Choice of the pressure for a prescribed density of Rb4PdPtF12 (R-3m)

The target is a density of 5.285 g/cm³ ± 0.050 g/cm³ for Rb4PdPtF12 (R-3m). The pressure is varied and each setting is evaluated with PBE in GPAW. Calculations are available only at the following settings: 0, 1.5, 3 and 6 GPa.

Starting at 0 GPa, the calculation returns 4.240 g/cm³.

The result so far is too low. Given that pressure raises the density, 3 GPa is chosen next and yields 4.852 g/cm³.

A linear fit to the two most recent results places the target near 5.1 GPa. At 6 GPa, the nearest setting available, the result is 5.258 g/cm³.

The target of 5.285 g/cm³ is thus reached within tolerance after three runs.